For SiPbC2 (P3m1), the share of Si replaced by Ge is varied until the density equals 8.05 g/cm³ within 0.05 g/cm³. Each run is a PET-MAD-S 1.6+D3(BJ) calculation in UPET. Calculations can be carried out for 0, 33.3, 66.7 and 100 % only, and at no other setting.

At 33.3 %, the first result is 7.91 g/cm³. Since the result falls short of the target and a single point gives no direction, a probe at 0 % follows. It returns 7.65 g/cm³. Drawing a straight line through the last two points puts the target near 51 %. The run at 66.7 %, the closest available setting, gives 8.16 g/cm³. The results for the adjacent settings 33.3 % and 66.7 % enclose 8.05 g/cm³, yet each lies outside the tolerance. The closest result belongs to 66.7 % and amounts to 8.16 g/cm³. Joining the two results by a straight line gives an estimate of about 52 % for the target.